## Adjusting pressure to reach a target density for Al5InAs3N3 (P3m1)

The aim here is to find the pressure for which Al5InAs3N3 (P3m1) has a density of 4.699 g/cm³, to within 0.020 g/cm³. Calculations were carried out with VASP 6.6.1 at the PBE+D3(BJ) level. Runs are available at 0, 2, 4, 6 and 8 GPa and at no other settings.

The first run, at 0 GPa, gives 4.389 g/cm³. Because pressure raises the density, a result that is too low points towards 4 GPa. The calculation at that setting gives 4.607 g/cm³.

The last two values, joined by a straight line, point to about 5.7 GPa. Since 6 GPa is the closest available setting, it was used next and gives 4.708 g/cm³. This lies within the tolerance, and the search ends here.